Question: at which pressure does the volume per atom of KSbF6 (P4_2/mcm) reach 16.043 Å³, within 0.200 Å³? Answered by calculations with PET-OMat-S in UPET 0.3.1. Only the settings 0, 2.5, 5 and 10 GPa are available for calculation.

Run 1 (0 GPa): 17.861 Å³. The value is too high. Given that pressure lowers the volume per atom, the appropriate next setting is 5 GPa. The run with 5 GPa gives 15.129 Å³. The linear estimate is about 3.3 GPa, and the nearest setting available is 2.5 GPa. It gives 16.117 Å³. That meets the target of 16.043 Å³ within the tolerance, so no further run is needed.